# Target band gap of NaYC2O6 (C2) and the strain along [100] under uniaxial stress that yields it

This section determines the strain along [100] under uniaxial stress that gives NaYC2O6 (C2) a band gap of 6.857 eV, within 0.005 eV, from HSE06@PBE calculations in GPAW. A preceding relaxation with PBE provides the crystal structures used here. The available settings are limited to -1.6, -0.8, 0, +0.8 and +1.6 %.

A first run at 0 % gives a value of 6.809 eV. Since one run alone does not reveal the direction and the value is too low, we try -0.8 % next and obtain 6.832 eV.

A linear estimate from the last two runs places the target near -1.67 %. We run the closest available setting, -1.6 %, and obtain 6.856 eV. This lies within the tolerance of the target, and the search ends here.